Which of 10 tantalum vacancies in crystals that contain carbon has a defect formation energy of 5.0 eV, within 0.1 eV? We calculated the defect formation energy with PBEsol in Quantum ESPRESSO 7.5, one candidate at a time. For each candidate, the outward shift of the neighbours is already available from earlier calculations and is given in the table below.

```
candidate  crystal structure                                      defect  mean outward shift of neighbours (Å)
TaWC2                   Pmm2                Ta vacancy, cell of 31 atoms                                  0.14
ZrTa4C5                 I4/m                Ta vacancy, cell of 29 atoms                                  0.07
HfTaC2                  R-3m                Ta vacancy, cell of 27 atoms                                  0.09
ZrTa3C4                Pm-3m                Ta vacancy, cell of 31 atoms                                  0.07
TaNbCN                  Amm2  Ta vacancy (site 1 of 3), cell of 23 atoms                                  0.01
TaAlSiC                  R3m                Ta vacancy, cell of 27 atoms                                  0.04
Ta4C3                    R3m  Ta vacancy (site 4 of 4), cell of 27 atoms                                  0.04
TaC                rock salt                Ta vacancy, cell of 31 atoms                                  0.02
Hf2Ta3C5                C2/m  Ta vacancy (site 2 of 2), cell of 29 atoms                                  0.08
TaNbC2                P4/mmm                Ta vacancy, cell of 31 atoms                                  0.02
```

Earlier results establish a tendency within tantalum vacancies in crystals that contain carbon: those with a larger outward shift of the neighbours mostly have a higher defect formation energy. The candidates were chosen with this in mind.

The first candidate, the Ta vacancy in TaC, gives a defect formation energy of 3.2 eV. As the result falls short of the target, we turned to a crystal with a larger outward shift of the neighbours, namely the Ta vacancy in Hf2Ta3C5 (0.08 Å), which yields 5.8 eV. The value lies above the target. The next candidate, the Ta vacancy in TaAlSiC, has a smaller outward shift of the neighbours of 0.04 Å and gives 3.7 eV. To raise the result, we selected a crystal with a larger outward shift of the neighbours: the Ta vacancy in ZrTa4C5, at 0.07 Å. Its calculation yields 5.1 eV. This crystal thus satisfies the target of 5.0 eV within the tolerance and is the one sought.